## Candidates from crystals that contain gallium for a given Fermi velocity

Question: which of 14 crystals that contain gallium has a Fermi velocity of 9.7 ×10⁵ m/s, within 0.5 ×10⁵ m/s? The Fermi velocity is calculated for one candidate at a time, with rSCAN in GPAW. Before these calculations, all structures had been relaxed using PBEsol.

Already available for all candidates is the mean atomic mass:

```json
[
  {"candidate": "CeGa2", "structure": "P6/mmm", "mean atomic mass (u)": 93.19},
  {"candidate": "LaGaHg", "structure": "P-6m2", "mean atomic mass (u)": 136.41},
  {"candidate": "LaGaCd", "structure": "P-6m2", "mean atomic mass (u)": 107.01},
  {"candidate": "ZrZn2Ga", "structure": "P4/mmm", "mean atomic mass (u)": 72.93},
  {"candidate": "TaGaNi2", "structure": "Heusler", "mean atomic mass (u)": 92.01},
  {"candidate": "Ga2Cu", "structure": "P4/mmm", "mean atomic mass (u)": 67.66},
  {"candidate": "AlGaSbN", "structure": "P3m1", "mean atomic mass (u)": 58.12},
  {"candidate": "GaBSbAs", "structure": "P3m1", "mean atomic mass (u)": 69.30},
  {"candidate": "SrGa2", "structure": "P6/mmm", "mean atomic mass (u)": 75.69},
  {"candidate": "AlGa", "structure": "CsCl type", "mean atomic mass (u)": 48.35},
  {"candidate": "LaGaIn", "structure": "P-6m2", "mean atomic mass (u)": 107.82},
  {"candidate": "Ga2Cu", "structure": "antifluorite", "mean atomic mass (u)": 67.66},
  {"candidate": "AlGa", "structure": "R-3m", "mean atomic mass (u)": 48.35},
  {"candidate": "MnGaCo2", "structure": "Heusler", "mean atomic mass (u)": 60.63}
]
```

Earlier results for crystals that contain gallium show that those with a higher mean atomic mass mostly have a lower Fermi velocity. This guides the choice.

For Ga2Cu (P4/mmm), taken first, the Fermi velocity is 11.9 ×10⁵ m/s. Since the value is too high, a crystal with a higher mean atomic mass is chosen next. This is ZrZn2Ga, with 72.93 u, and it gives 6.8 ×10⁵ m/s. The result lies below the target. The next candidate therefore has a lower mean atomic mass: GaBSbAs, at 69.30 u, which gives 9.3 ×10⁵ m/s. Match found. The search ends with this crystal.